In this part we want to find the shear strain between [001] and [110] at which the band gap of Si3N4 (Fd-3m) reaches 2.7 eV, within 0.1 eV. To answer this we ran calculations with AM05 in SIESTA 5.4.2. Our choice was restricted to the settings we could actually run, which were 0, +1.8, +3.6 and +5.4 %.

We started at 0 % and got 3.2 eV. The value from the first run, at the extreme setting, was too high. With only one direction left to go, we moved on to +1.8 %. This run gave 3.0 eV. We moved in the right direction, just not far enough. Going on to +3.6 % gives 2.7 eV. That lies within the tolerance of the target, so no more runs are needed.